# Selecting from films that contain germanium by ionisation energy

The target is an ionisation energy of 4.543 eV, within 0.050 eV. The candidates are 14 films that contain germanium. Each run uses PBEsol in GPAW on one candidate. Previous calculations provide the band gap of all candidates. The table below lists them.

| candidate | crystal structure | film | band gap (eV) |
|---|---|---|---|
| Si5Ge(100) | Imm2 | 3.9 Å, H-capped | 2.0 |
| Si5Ge2C3(100) | C2 | 11.4 Å | 0.3 |
| Si2Ge5C(11-20) | P3m1 | 9.4 Å | 0.3 |
| GeSn(11-20) | wurtzite | 4.3 Å, H-capped | 2.4 |
| Ag2GeS3(010) | Cmc2_1 | 10.4 Å | 0.9 |
| GeSnO4(110) | I4_1md | 6.9 Å | 1.9 |
| SiGeSn2(11-20) | R3m | 4.2 Å, H-capped | 1.6 |
| GeTe(001) | P4/nmm | 13.3 Å | 0.4 |
| Si3GeSn2(11-20) | P3m1 | 6.1 Å, H-capped | 1.3 |
| SiGe4(001) | C2/m | 8.5 Å, H-capped | 1.3 |
| PtGeO3(010) | Cc | 17.6 Å | 0.4 |
| GeSnSeS(11-20) | R3m | 4.0 Å | 1.1 |
| MgGeO3(0001) | R-3 | 13.8 Å | 3.8 |
| Ge3SnTe4(010) | Cm | 10.6 Å | 0.4 |

For films that contain germanium, earlier results link band gap and ionisation energy. A higher value of one mostly comes with a higher value of the other. The choice of candidates follows this. The search starts with Si3GeSn2(11-20). The result is 4.768 eV. Too high a value calls for a smaller band gap. The next candidate is GeSnSeS(11-20), at 1.1 eV. The result is 4.857 eV. The result for GeSnSeS(11-20) departs from the expected trend. The band gap does not account for everything. Further candidates follow. To bring the result down, a crystal with a smaller band gap is chosen, namely Ag2GeS3(010) at 0.9 eV, and it yields 5.574 eV. Ag2GeS3(010) does not follow the rule of thumb. Its result lies further from the target. Clearly the band gap is not the whole story, and the search continues. Since the last result is too high, tried Si5Ge2C3(100) (a smaller band gap, 0.3 eV) and got 4.580 eV. The target of 4.543 eV is reached within the tolerance. This crystal is the answer, found after four runs.